Locating a wanted maximum zone-centre phonon frequency without LO shift among crystals that contain lanthanum

Among 16 crystals that contain lanthanum, the search is for a crystal with a maximum zone-centre phonon frequency without LO shift of 803.05 cm⁻¹, within 30.00 cm⁻¹, and the candidates are taken one by one and calculated with LDA using VASP 6.6.1. For each of the candidates, the mean nearest-neighbour distance is known from previous calculations, as summarised in the table that follows.

```
candidate         structure  mean nearest-neighbour distance (Å)
La2ScGaO6            P4/mmm                                2.090
LaB6                  Pm-3m                                1.836
LaTe              rock salt                                3.176
NaLaO2                 R-3m                                2.447
Ba2LiLaTi4O12        I4/mmm                                2.086
LaAg              CsCl type                                3.210
La2ScAlO6            P4/mmm                                2.053
LaAl2BiO6               R32                                1.993
LaSc3B                Pm-3m                                2.568
La2ScAlO6               R-3                                2.008
Ba2LaTaO6               R-3                                2.165
LaTi3B                Pm-3m                                2.383
LaMg              CsCl type                                3.341
La2LuAlO6               R-3                                2.021
LaPtBi         half-Heusler                                2.953
LaScO3                 P3m1                                2.165
```

The choice of candidates is guided by earlier results for crystals that contain lanthanum, in which the maximum zone-centre phonon frequency without LO shift is mostly lower where the mean nearest-neighbour distance is larger.

For the first candidate, LaMg, the result is 207.83 cm⁻¹.

The result lies below the target, so the next candidate should have a smaller mean nearest-neighbour distance. This is NaLaO2, whose mean nearest-neighbour distance is 2.447 Å, and it yields 424.51 cm⁻¹.

The result is too low, so a candidate with a smaller mean nearest-neighbour distance is needed, and LaB6, at 1.836 Å, gives 1305.35 cm⁻¹.

Since this is too high, a crystal with a larger mean nearest-neighbour distance is taken next: Ba2LaTaO6, with a mean nearest-neighbour distance of 2.165 Å, which gives 793.46 cm⁻¹.

It follows that this is the crystal being looked for, found after four runs.